For GeSiC2 (P3m1), the biaxial strain in the (11-20) plane giving a mean nearest-neighbour distance of 1.9696 Å within 0.0020 Å is located with GFN1-xTB calculations in tblite. Runs are restricted to 0, +1.2, +2.4 and +3.6 %, and no other settings can be used.

The calculation at 0 % yields 1.9469 Å.

It is known that stretching a crystal usually moves its atoms apart. With the current value too low, +2.4 % was therefore chosen next, and 1.9695 Å was obtained. Since the target is reached within the tolerance, the search is complete.